## Finding a match in elastic constant C11 among crystals that contain titanium

I wanted one of 10 crystals that contain titanium with an elastic constant C11 of 143.8 GPa, within 10.0 GPa. The candidates were calculated one by one with PET-OMAD-S in UPET 0.3.1.

For each candidate, the mean nearest-neighbour distance is already available from earlier calculations:

| candidate | structure | mean nearest-neighbour distance (Å) |
|---|---|---|
| TiRu6W | P4/mmm | 2.6865 |
| TiMoCN | P4/mmm | 2.1196 |
| TiTaCuRu | F-43m | 2.6731 |
| MgTiAl2N4 | P-6m2 | 1.9342 |
| TiTa2N | P4/nmm | 2.2127 |
| Ti3Nb2N5 | I4/mmm | 2.1055 |
| TiNb2Al | P4/mmm | 2.7969 |
| TiMo2N | P4/nmm | 2.1939 |
| Ti2Ta3Si2C3 | R3m | 2.2544 |
| Ti3VC2N2 | R-3m | 2.0894 |

Among crystals that contain titanium, the earlier data show mean nearest-neighbour distance and elastic constant C11 mostly moving in opposite directions: a larger mean nearest-neighbour distance usually means a lower elastic constant C11. The choice of candidates follows that.

The first candidate is Ti2Ta3Si2C3, and its elastic constant C11 comes out at 283.4 GPa. Since the result is above the target, I picked a crystal with a larger mean nearest-neighbour distance, TiRu6W with 2.6865 Å, and got 397.4 GPa. TiRu6W went in the opposite direction to what the mean nearest-neighbour distance suggested, so the mean nearest-neighbour distance is only a rough guide. Since the result is above the target, I picked a crystal with a larger mean nearest-neighbour distance, TiNb2Al with 2.7969 Å, and got 137.4 GPa. It's within the tolerance, so this is the one. Total: three runs.